## A search of crystals that contain gallium for a given volume per atom

Task: find which of 9 crystals that contain gallium has a volume per atom of 38.23 Å³, within 0.30 Å³. Volume per atom is calculated one candidate at a time with PBEsol in GPAW. The table gives the known mean atomic mass of every candidate.

| candidate | structure | mean atomic mass (u) |
|---|---|---|
| AlGaInTe3 | C2/m | 99 |
| Al3Ga5Sb6As2 | Pm | 82 |
| Li4GaIn2Bi | R-3m | 67 |
| CaGa2As2 | P2_1/c | 66 |
| NaGa2AgSe4 | I-4 | 73 |
| GaInAu2S4 | I-42m | 88 |
| LiGaSeS | I2_12_12_1 | 47 |
| Cs2LiGaI6 | P4/mmm | 110 |
| AlGaAg2S4 | I-4 | 55 |

Earlier results for crystals that contain gallium show that those with a higher mean atomic mass mostly have a larger volume per atom. This guides the choice of the next candidate.

First run: Al3Ga5Sb6As2, giving 27.27 Å³.

The value is too low. Cs2LiGaI6, whose mean atomic mass is higher at 110 u, gives 38.37 Å³.

That meets the target within the tolerance. This crystal is the one sought, and the search ends here.